# Search of crystals of two elements for a specified value of Young's modulus

Among 11 crystals of two elements, which one has a Young's modulus of 97 GPa, to within 10 GPa? Candidates are calculated one after the other with r2SCAN in the unnamed code.

The following table gives the volume per atom of each candidate, taken from previous calculations.

```json
[
  {"candidate": "Si5Ge3 (P-43m)", "volume per atom (Å³)": 21.02},
  {"candidate": "TaSi2 (P6_422)", "volume per atom (Å³)": 14.41},
  {"candidate": "MgTe (rock salt)", "volume per atom (Å³)": 26.32},
  {"candidate": "ScIn3 (Cu3Au type)", "volume per atom (Å³)": 22.66},
  {"candidate": "MoB2 (P6/mmm)", "volume per atom (Å³)": 8.74},
  {"candidate": "Na3P (ReO3 type)", "volume per atom (Å³)": 41.26},
  {"candidate": "InP (wurtzite)", "volume per atom (Å³)": 25.76},
  {"candidate": "SnN3 (R-3m)", "volume per atom (Å³)": 10.90},
  {"candidate": "WPb2 (P6_422)", "volume per atom (Å³)": 22.11},
  {"candidate": "RuSi (CsCl type)", "volume per atom (Å³)": 12.35},
  {"candidate": "IrSb3 (Im-3)", "volume per atom (Å³)": 25.36}
]
```

Earlier results for crystals of two elements show that those with a larger volume per atom mostly have a lower Young's modulus. This relation is used to guide the choice of candidates.

The search begins with SnN3. Its Young's modulus is calculated to be 142 GPa. Being above the target, this result points to a crystal with a larger volume per atom. TaSi2, whose volume per atom is 14.41 Å³, gives 372 GPa. The calculation for TaSi2 moves the result away from the target. Since this contradicts the rule of thumb, the volume per atom cannot be the only relevant factor. The search proceeds with the remaining candidates. Since the result exceeds the target, the next candidate should have a larger volume per atom. MgTe, at 26.32 Å³, is selected and yields 83 GPa. On a linear estimate from the last two results, the target corresponds to a volume per atom of about 25.74 Å³. The candidate nearest to this is InP, at 25.76 Å³, and the calculation gives 87 GPa. This is the crystal that was sought, and the search concludes here.